Which of these 12 crystals that contain tin has a band gap of 2.7 eV, within 0.1 eV? We calculate the band gap one candidate at a time, using r2SCAN in the unnamed plane-wave code. The table lists the mean nearest-neighbour distance for each candidate, from earlier calculations.

```
candidate	structure	mean nearest-neighbour distance (Å)
Si5Sn	Amm2	2.39
YMgGaSnN4	Pm	2.04
Hf2SiSnO8	Immm	1.90
Ag3Sn	I4/mmm	2.98
Ti2SnPb3O9	Pmm2	2.03
ZrHf2SnSe8	I-42m	2.62
Zr3Sn	I4/mmm	3.08
SnO2	rutile	2.06
TiSnPb2O6	Pmm2	2.05
PdSn	NiAs type	2.74
HfSi2SnO8	Cmmm	1.84
Ba3ZrSn2O9	P4/mmm	2.24
```

In earlier results for crystals that contain tin, mean nearest-neighbour distance and band gap mostly move in opposite directions. A larger mean nearest-neighbour distance points to a smaller band gap. The next candidate is picked on that basis.

1. Run 1 is HfSi2SnO8. The band gap comes out at 3.6 eV.
2. Too high. Next is a crystal with a larger mean nearest-neighbour distance: SnO2, at 2.06 Å. It gives 1.8 eV.
3. A linear estimate puts the target at about 1.95 Å in mean nearest-neighbour distance. The nearest candidate left is Hf2SiSnO8, with 1.90 Å. Result: 2.7 eV.

At 2.7 eV, Hf2SiSnO8 is close enough to 2.7 eV. The search ends after three runs.